### Finding the biaxial strain in the (001) plane that sets the density of TiAl (P4/mmm)

This search looks for the biaxial strain in the (001) plane at which TiAl (P4/mmm) has a density of 3.764 g/cm³, within 0.010 g/cm³. Each run uses EAM in LAMMPS 22 Jul 2025. Runs are available only at -3, -1.5, 0, +1.5 and +3 %.

The first run, at 0 %, gives 3.715 g/cm³.

The last result was too low. The next setting was chosen on the side indicated by a known effect. That effect is that stretching a crystal usually lowers its density. With -1.5 %, the value is 3.769 g/cm³. This value lies close enough to the target of 3.764 g/cm³. The search is complete.